This entry determines the biaxial strain in the (001) plane at which the band gap of LaSF (P4/nmm) reaches 1.261 eV, within 0.004 eV, using PBEsol calculations in VASP. Runs exist for -0.5, 0, +0.5 and +1 % only.

The first run, at 0 %, gives 1.287 eV. This is too high. A single run does not show which way to go, so a second run is made at +1 %. It gives 1.343 eV. A straight line through the last two runs reaches the target at about -0.46 %. The nearest available setting is -0.5 %, which gives 1.260 eV. Here the result is close enough to 1.261 eV to fall within the tolerance, which ends the search.